## Finding the strain along [001] under uniaxial stress that gives RbKNb2O6 (P4/mmm) a target volume per atom

Which strain along [001] under uniaxial stress brings the volume per atom of RbKNb2O6 (P4/mmm) to 12.73 Å³ within 0.01 Å³? PBEsol runs in the unnamed code decide it. Choice of setting is restricted to -1.6, -0.8, 0, +0.8 and +1.6 %.

The first setting, 0 %, gives 12.86 Å³. Stretching a crystal usually gives it more volume. With the value too high, this points to -0.8 %, which gives 12.79 Å³. A straight line through the last two results points to about -1.49 %. -1.6 % is the nearest setting and gives 12.73 Å³. The target of 12.73 Å³ is met within tolerance, so the search stops here.